Screening of crystals that contain aluminium for a target Young's modulus

This section searches 11 crystals that contain aluminium for a Young's modulus of 42.63 GPa, within 5.00 GPa. Calculations are done individually with MACE, using MACE-MPA-0. Values of volume per atom for each candidate, from earlier calculations, are listed below.

| candidate | structure | volume per atom (Å³) |
|---|---|---|
| Al4SbAs2P | I-4 | 23.9 |
| V2Zn5Al | C222 | 14.5 |
| AlNi2As | Pmn2_1 | 13.5 |
| AlGaIn3As3N2 | Cm | 20.6 |
| Hf3Ti3Al2Au | Amm2 | 18.7 |
| AlGa2N3 | P3m1 | 11.3 |
| Ti4AlCdC2 | P-6m2 | 14.5 |
| AlGa | R-3m | 17.3 |
| Al6CoNiRu | P3m1 | 15.7 |
| Al4CoNi | P4/nmm | 15.0 |
| AlIn3Sb3N | R3m | 28.0 |

Among crystals that contain aluminium, a larger volume per atom has mostly been found together with a lower Young's modulus in earlier results. This trend is used to select candidates.

For AlGa2N3, the first candidate, the calculated Young's modulus is 249.85 GPa.

Too high. Moving to a larger volume per atom, the next run is AlIn3Sb3N (volume per atom 28.0 Å³), with a result of 43.69 GPa.

With this result the target of 42.63 GPa is met. This is the crystal sought.